In this section, the biaxial strain in the (001) plane was sought at which the volume per atom of Mg2C3 (Pnnm) reached 12.335 Å³ to within 0.020 Å³. The runs were made with PBEsol in the unnamed plane-wave code. No settings other than -3.6, -2.4, -1.2 and 0 % could be used for the runs.

The value obtained in the first run, at 0 %, was 12.492 Å³. So far the result had been too high. It is known that stretching a crystal usually gives it more volume. The search therefore moved to -1.2 %, and this gave 12.329 Å³. This result met the target of 12.335 Å³ within the tolerance, which ended the search after two runs.